This section finds the biaxial strain in the (001) plane that gives Sc3AlGaN5 (I4mm) a density of 4.78 g/cm³, within 0.01 g/cm³. All runs used r2SCAN as implemented in VASP. Only -1.5, -0.75, 0, +0.75 and +1.5 % are available as settings for the runs.

We started at 0 %. This gives 4.74 g/cm³. The current result is too low. Because stretching a crystal usually lowers its density, the search moved to -1.5 %, which gave 4.83 g/cm³. A straight line through the last two runs reaches the target at about -0.67 %. The nearest available setting is -0.75 %, which gives 4.78 g/cm³. The target was 4.78 g/cm³, and this result is within the tolerance. The search ended after three runs.